# Finding the pressure at which HfW2Mo3N6 (P-3m1) reached the lattice parameter a we wanted

What we set out to find was the pressure that brought the lattice parameter a of HfW2Mo3N6 (P-3m1) to 2.8478 Å within 0.0010 Å, using PET-OMat-S calculations in UPET. Only the settings 0, 2, 4, 6 and 8 GPa are admissible for the calculations.

To begin with we ran at 0 GPa, and the result was 2.8661 Å. Since pressure usually shortens the lattice parameters, and our value was too high, we went to 4 GPa next. It came out at 2.8534 Å.

We drew a straight line through the last two points, which hit the target near 5.8 GPa. We ran at 6 GPa, the closest setting we had, and got 2.8474 Å. That landed within the tolerance, which ended the search.